We sought the strain along [100] under uniaxial stress at which Ge3C (P-4m2) had a uniaxial stress of -1.156 GPa, within 0.300 GPa, and answered the question with GFN1-xTB in tblite. No settings other than -2, -1, +1 and +2 % could be used for the runs.

The first run, at +2 %, gave 2.379 GPa. Because more stretching needs more tensile stress, and the value up to this point was too high, +1 % was taken as the next setting. It yielded 1.234 GPa. A straight line through the last two runs reached the target at about -1.1 %. The nearest available setting was -1 %, which gave -1.310 GPa. Since the value was within the tolerance, the search concluded, having required three runs in all.